# Finding the strain along [110] under uniaxial stress at which AlP (zinc blende) reaches a target band gap

To find the strain along [110] under uniaxial stress that brings the band gap of AlP (zinc blende) to 1.62 eV (tolerance 0.02 eV), we ran a series of r2SCAN+D3(BJ) calculations in GPAW. Within this study, runs can be made at -4.5, -3, -1.5 and 0 % and at no other setting.

A first calculation at 0 % results in 1.92 eV. -1.5 % was tried next, because the first run, made at the end of the range of settings, gave a value that was too high and left candidates on one side only. It gave 1.78 eV. Linear estimation from the last two results places the target near -3.2 %, so we ran -3 %, which yields 1.63 eV. No further settings were tried, as this value falls within the tolerance. The search thus required three runs.